Which of 9 crystals that contain palladium has a volume per atom of 15.164 Å³, within 0.300 Å³? We calculate the volume per atom for one candidate at a time, with PBE in Quantum ESPRESSO 7.5.

The mean atomic mass of every candidate is already known. The table lists it.

```
candidate,mean atomic mass (u)
La4NiPdO8 (C2/m),60.62
PdGe (Pnma),89.53
PdSb (zinc blende),114.09
PdPt (P-3m1),150.75
FePd (CsCl type),81.13
BaPd2P2 (P4/mmm),82.42
Pd2Pb (P6_3/mmc),140.01
ScPdC2 (P4/nmm),43.85
Mn2Ag3Pd3 (I4mm),94.09
```

Earlier results for crystals that contain palladium show that those with a higher mean atomic mass mostly have a larger volume per atom. We use this to guide the choice. First we calculate Mn2Ag3Pd3. We get 16.080 Å³. Too high. PdGe has a lower mean atomic mass, 89.53 u. Its result is 16.602 Å³. The rule of thumb fails for PdGe. Its value moves the wrong way. The mean atomic mass explains only part of the trend. The search continues. We need a lower value, so we move to a lower mean atomic mass. BaPd2P2 has 82.42 u and gives 21.143 Å³. Here the guide does not hold. BaPd2P2 moves away from the target, so the mean atomic mass is not the whole story. We go on. We need a lower value, so we move to a lower mean atomic mass. La4NiPdO8 has 60.62 u and gives 15.065 Å³. That matches the target of 15.164 Å³, and we stop here after four runs.